We sought, among 14 crystals that contain tin, one with a maximum zone-centre phonon frequency without LO shift of 200.70 cm⁻¹, within 30.00 cm⁻¹. The maximum zone-centre phonon frequency without LO shift was calculated for one candidate at a time, using r2SCAN in VASP 6.6.1. The volume per atom of each candidate, known from earlier calculations, is listed in the following table.

<table>
<tr><th>candidate</th><th>volume per atom (Å³)</th></tr>
<tr><td>GeSnO4 (F-43m)</td><td>24.7</td></tr>
<tr><td>Ti3Sn (Cu3Au type)</td><td>18.0</td></tr>
<tr><td>GeSn3O8 (Cmmm)</td><td>11.4</td></tr>
<tr><td>Sn2PbTe3 (P-3m1)</td><td>33.2</td></tr>
<tr><td>SnS2 (Pbcn)</td><td>22.4</td></tr>
<tr><td>MgSn (R-3m)</td><td>23.9</td></tr>
<tr><td>ThSn (CsCl type)</td><td>29.2</td></tr>
<tr><td>SnClF (P4/nmm)</td><td>19.7</td></tr>
<tr><td>SrTi2SnO6 (P4mm)</td><td>12.4</td></tr>
<tr><td>Si7Sn (R3)</td><td>19.7</td></tr>
<tr><td>Fe2CoSn (F-43m)</td><td>13.3</td></tr>
<tr><td>Si4Ge3Sn (Pmm2)</td><td>22.7</td></tr>
<tr><td>Sn2TeSe (R-3m)</td><td>29.5</td></tr>
<tr><td>SrSn2As2 (R-3m)</td><td>28.0</td></tr>
</table>

Among crystals that contain tin, a larger volume per atom has mostly gone with a lower maximum zone-centre phonon frequency without LO shift in earlier results. The search was guided by this relation.

We began with SnS2, whose maximum zone-centre phonon frequency without LO shift comes out as 348.34 cm⁻¹. Next, GeSnO4 was chosen for its larger volume per atom of 24.7 Å³, since the previous value was too high. It yields 1045.64 cm⁻¹. The result for GeSnO4 moved away from the target, contrary to the rule of thumb, so the volume per atom is evidently not the only factor. The search continues. With the value above the target, we turned to Sn2PbTe3, whose volume per atom is larger at 33.2 Å³, giving 130.85 cm⁻¹. The result falls short of the target. Moving to a smaller volume per atom, we calculated ThSn (29.2 Å³) and obtained 102.33 cm⁻¹. Against the expected trend, ThSn moved the result further from the target. Since the volume per atom does not account for everything, we continued. Being too low, the value calls for a smaller volume per atom. For SrSn2As2, with 28.0 Å³, the result is 194.35 cm⁻¹. With this result within the tolerance, the crystal meets the target of 200.70 cm⁻¹, and no further candidates were examined.